**Tuning the mean nearest-neighbour distance of HfO2 (P4_2/nmc) through the thickness of a film with (100) faces**

I wanted to find the thickness of a film with (100) faces at which HfO2 (P4_2/nmc) has a mean nearest-neighbour distance of 2.0355 Å (tolerance 0.0006 Å), so I ran CP2K with PBE at several settings. Runs are possible only at 5.3, 8.9, 12.4 and 16 Å.

My first run, at 5.3 Å, gave 2.0470 Å. The value from my first run was too high, and that run had used the last setting available in that direction. That left one side only, so I tried 8.9 Å and got 2.0429 Å. I was heading the right way but hadn't reached the target, so I tried 16 Å next. The result was 2.0353 Å. This is close enough to 2.0355 Å, and the search ended with that run.